### Adjustment of biaxial strain in the (10-10) plane to reach the required volume per atom of Zn2GeSnO6 (R3)

For Zn2GeSnO6 (R3), the biaxial strain in the (10-10) plane is varied until the volume per atom equals 10.32 Å³ within 0.01 Å³. Each run is a PBEsol calculation in GPAW. Runs are available only at the following settings: -0.75, 0, +0.75 and +1.5 %.

A first calculation at +1.5 % returns 10.60 Å³.

Stretching a crystal usually gives it more volume. With the value too high, this points to 0 % as the next setting. Result: 10.41 Å³.

Drawing a straight line through the last two points puts the target near -0.71 %. The run at -0.75 %, the closest available setting, gives 10.32 Å³.

This is within tolerance of the target, and the search ends.